Find which of 9 crystals that contain tellurium has a mean nearest-neighbour distance within 0.02 Å of 2.61 Å. Each candidate is calculated in turn, using PET-OMAD-S in UPET 0.3.1. Each candidate's mean atomic mass is already available and is listed here.

```
candidate     structure  mean atomic mass (u)
Cd4TeSe2S          Pmm2                 95.91
Li2CdSiTe4          I-4                 83.10
Pb4TeS3            R-3m                131.57
MgCdTe2           I-42d                 97.98
Cd2Pb2TeSe2S         Pm                119.60
Sn4Te3Se           C2/m                117.08
MgSnTeSe         P4/mmm                 87.40
SnBi2Te4           Fmmm                149.58
Ba2TeS           P4/mmm                108.58
```

For crystals that contain tellurium, earlier results show the mean nearest-neighbour distance is mostly larger where the mean atomic mass is higher. That points the way.

Starting with MgSnTeSe, the calculated mean nearest-neighbour distance is 2.94 Å. Too high, so Li2CdSiTe4 is tried next, with its lower mean atomic mass of 83.10 u. Result: 2.61 Å. The result agrees with the target of 2.61 Å within the tolerance, so this is the crystal sought.